The question was which of 15 crystals of four elements has a shear modulus of 121.51 GPa, within 4.00 GPa. I calculated the shear modulus one candidate at a time with PET-OMat-S in UPET.

Earlier calculations already give the volume per atom of every candidate, listed below.

| candidate | volume per atom (Å³) |
|---|---|
| Al3CoNiCu (P4mm) | 12.3 |
| Ti2VCr2N5 (Cm) | 9.1 |
| Mg2ScSe3F (P-6m2) | 18.8 |
| Zn2Ge2SbP3 (C2) | 22.5 |
| Al2Ga4As3P3 (P1) | 22.2 |
| TiCoNi2Si8 (Cmmm) | 14.2 |
| V3Ga2WC2 (P3m1) | 12.4 |
| Sr2AgAuAs2 (P-6m2) | 25.5 |
| HfSi4GeN8 (P1) | 10.9 |
| ZrCo2WO8 (Amm2) | 13.7 |
| Cu3Au4PdSn4 (C2/m) | 18.9 |
| Mg4Cd4Te5Se3 (Pm) | 32.6 |
| Al2GaPd2Pt (Cmmm) | 14.8 |
| CoNiSi2Ge2 (P4mm) | 14.1 |
| Al3Ga3Sb5P (P3m1) | 28.6 |

Earlier results for crystals of four elements show that those with a larger volume per atom mostly have a lower shear modulus, so I used that to guide the choice.

The first candidate was Sr2AgAuAs2, and its shear modulus came out as 29.10 GPa.

Since the result was too low, I moved to a crystal with a smaller volume per atom, Ti2VCr2N5 (9.1 Å³), and got 123.00 GPa.

Since this is within the tolerance, this crystal is the answer, found after two runs.